For ZrO2 (P4_2/nmc), the question is which pressure brings the lattice parameter c to 5.063 Å, within 0.003 Å. This is answered by calculations with LDA in SIESTA. Runs are limited to 0, 1.5, 3 and 6 GPa, and no intermediate settings are available.

At 1.5 GPa, the starting point, the result is 5.106 Å.

Physically, pressure usually shortens the lattice parameters. As the value so far is too high, the next run was made with 6 GPa, which yields 5.062 Å.

The target value is thus reached within the tolerance, and the search ends at this point.

From an interpolation between the runs, exactly 5.063 Å would lie near 5.90 GPa.